We want the biaxial strain in the (001) plane at which TaNb2WC4 (Pmm2) has a density of 10.614 g/cm³, within 0.030 g/cm³. The calculations for this are done with MACE-MPA-0 in MACE. The available settings are 0, +1.5, +3 and +4.5 %, and runs can only be done at these values.

Our first run is at +4.5 %. It gives 10.460 g/cm³. The current result is too low. We can use what we know, namely that stretching a crystal usually lowers its density, to pick +1.5 % as the next setting. It gives 10.801 g/cm³. A straight line through the last two runs reaches the target at about +3.1 %. The nearest setting available is +3 %, and it gives 10.630 g/cm³. This result is within the tolerance, and we are done after three runs.